## Finding among crystals that contain selenium a crystal with a target band gap

The exercise asked which of 11 crystals that contain selenium had a band gap of 2.800 eV, within 0.030 eV. The band gap was calculated with mBJ in VASP, one candidate at a time. We took the crystal structures as previously relaxed with r2SCAN+rVV10. The table below listed the candidates with their mean atomic mass, which was known before the search began.

```
candidate	structure	mean atomic mass (u)
CdPbSe2	Cm	119.4
GeSe	Pnma	75.8
SnSe	Cmcm	98.8
Ge4Se3S	Pm	69.9
Se2C	Pa-3	56.7
HgPbSe2	Cm	141.4
PbSe	rock salt	143.1
GeSnTeSe	Pmc2_1	99.5
ZnPbSe2	Cm	107.6
CrSiSe3	R-3	63.4
MgPbSe2	Cm	97.4
```

Earlier data on crystals that contain selenium showed a higher mean atomic mass mostly paired with a smaller band gap. The next candidate was chosen with this in mind.

For the first candidate, GeSe, the calculation gave 1.161 eV.

Since the value was below the target, the search moved to a lower mean atomic mass with Se2C, at 56.7 u, which gave 2.780 eV.

With the value inside the tolerance around the target of 2.800 eV, this crystal was the answer, found after two runs.